The search varies the biaxial strain in the (001) plane until the volume per atom of BaCu2Se2 (I4/mmm) matches 20.488 Å³ within 0.020 Å³, using PBEsol in VASP. Runs are possible at -1.5, -1, -0.5 and 0 % only.

At 0 %, the first calculation gives 20.606 Å³.

So far the result is too high, and stretching a crystal usually gives it more volume. The next run therefore uses -0.5 % and yields 20.492 Å³.

This meets the target of 20.488 Å³ within the tolerance, so no further run follows.